### Finding the biaxial strain in the (0001) plane at which LaGa2Pt3 (P6/mmm) reaches a given mean nearest-neighbour distance

Calculations with r2SCAN in GPAW are used to find the biaxial strain in the (0001) plane that brings the mean nearest-neighbour distance of LaGa2Pt3 (P6/mmm) to 2.706 Å, within 0.001 Å. Calculations are available only at the following settings: 0, +1, +2 and +3 %.

Starting at 0 %, the value comes out as 2.691 Å. It is known that stretching a crystal usually moves its atoms apart. As the value is too low, the search moves to +1 % and obtains 2.696 Å. A straight line through the last two runs reaches the target at about +3.0 %. The nearest available setting, +3 %, gives 2.706 Å. The result meets the target of 2.706 Å within the tolerance, so no further run is needed. The search took three runs.